At which pressure does the lattice parameter a of CaLiAlAg (F-43m) reach 6.569 Å, within 0.020 Å? This is determined by calculations with PBE in GPAW. No settings other than 0, 2.5, 5, 7.5 and 10 GPa were considered in the calculations.

The search is started at 5 GPa, where 6.654 Å is obtained. The next run used 10 GPa, which gave 6.502 Å. This setting was chosen on the side indicated by physics, since pressure usually shortens the lattice parameters and the preceding value was too high.

A straight line through the last two runs reaches the target at about 7.8 GPa. The nearest available setting is 7.5 GPa, which gives 6.572 Å. The target of 6.569 Å is met at 7.5 GPa, with 6.572 Å, after three runs.